## Identifying, among films that contain oxygen, a crystal with the required electron affinity

The question is which of 13 films that contain oxygen has an electron affinity of 4.40 eV, to within 0.10 eV. The electron affinity is calculated for one candidate at a time with SIESTA at the LDA level. Before these calculations, the structures were relaxed using PBEsol.

From earlier work, the band gap is available for each of the candidates, and is collected in the following table.

| candidate | crystal structure | film | band gap (eV) |
|---|---|---|---|
| Ag2CO3(001) | P2_1/m | 14.8 Å | 0.8 |
| HfSnO4(010) | Cmmm | 10.2 Å | 1.1 |
| AlPO4(001) | P2_1 | 13.4 Å | 4.6 |
| TaAlO4(100) | C2/m | 5.8 Å | 4.2 |
| Cd2SnO4(010) | Pbam | 10.0 Å | 0.7 |
| Li3SbO4(100) | I4/mmm | 8.3 Å | 1.9 |
| Y2Si2O7(110) | C2/m | 5.4 Å | 3.7 |
| TaInO4(001) | P2/c | 10.3 Å | 2.6 |
| RbAuO(110) | I4/mmm | 7.0 Å | 1.7 |
| ZrTiO4(001) | C2/m | 7.2 Å | 2.8 |
| HfZn2SnO6(010) | P2_1/c | 5.4 Å | 1.7 |
| InGaZnO4(11-20) | R3m | 6.6 Å | 1.7 |
| LiMnPO4(100) | I-4 | 7.2 Å | 1.3 |

Among films that contain oxygen, a larger band gap has generally gone together with a smaller electron affinity in earlier results. The search makes use of this. Starting with TaAlO4(100), one obtains an electron affinity of 3.69 eV. This is too low, so a crystal with a smaller band gap is taken next: Y2Si2O7(110), whose band gap is 3.7 eV. It gives 2.61 eV. With Y2Si2O7(110), the value has moved in the wrong direction, so factors other than the band gap must play a part. The search goes on. To raise the result, a candidate with a smaller band gap is needed, and Li3SbO4(100) (1.9 eV) is calculated next, giving 4.37 eV. This crystal therefore meets the requirement, and the search is complete.